We seek the shear strain between [110] and [001] for which the mean nearest-neighbour distance of ZnTe (zinc blende) equals 2.6313 Å within 0.0010 Å. The calculations are done with r2SCAN using the unnamed code. Calculations could be carried out at 0, +1.5, +3 and +4.5 % and at no other settings.

The starting point is 0 %. It gives 2.6473 Å.

Since the first setting lies at one end of the range, a result that is too high leaves only one side open. The search moves to +3 %. This run gives 2.6346 Å.

Moving further in the same direction, we run at +4.5 %. It returns 2.6286 Å.

The target of 2.6313 Å is not reached within the tolerance by any available setting. It lies between the results of the neighbouring settings +3 % and +4.5 %. The nearer result is 2.6286 Å, obtained with +4.5 %. A linear estimate places the target at about +3.8 %.